**Search for a target minimum optical phonon frequency among crystals of space group P-43m**

The aim was to find which of 11 crystals of space group P-43m has a minimum optical phonon frequency of 66.22 cm⁻¹, within 4.00 cm⁻¹. Candidates were calculated one after another using PET-OMat-S in UPET. Previous calculations give the bulk modulus of all candidates. They are summarised in the table that follows.

| candidate | bulk modulus (GPa) |
|---|---|
| Mg3Cu3Sb4 | 50.80 |
| LiAg3Cl4 | 27.43 |
| Mg3Cu3As4 | 63.87 |
| Mg4VN4 | 126.20 |
| Co4Mo4SiGe3 | 174.50 |
| Nb4Co4SiGe3 | 180.86 |
| Na3YMgSe4 | 36.84 |
| GaIn3P4 | 62.60 |
| MgMn3Te4 | 38.42 |
| Ta3SiC4 | 198.64 |
| TaSi3Ge4 | 68.24 |

For crystals of space group P-43m, earlier results indicate that the minimum optical phonon frequency is mostly higher where the bulk modulus is higher. The choice of candidates follows this trend. For the first candidate, Na3YMgSe4, the minimum optical phonon frequency came out as 29.63 cm⁻¹. The value was too low. The next candidate, TaSi3Ge4, has a higher bulk modulus of 68.24 GPa, and it gave 77.84 cm⁻¹. Drawing a straight line through the last two results gives a bulk modulus of about 60.67 GPa for the target. We chose GaIn3P4, at 62.60 GPa, and obtained 63.56 cm⁻¹. It is therefore the crystal that was looked for. The search required three runs.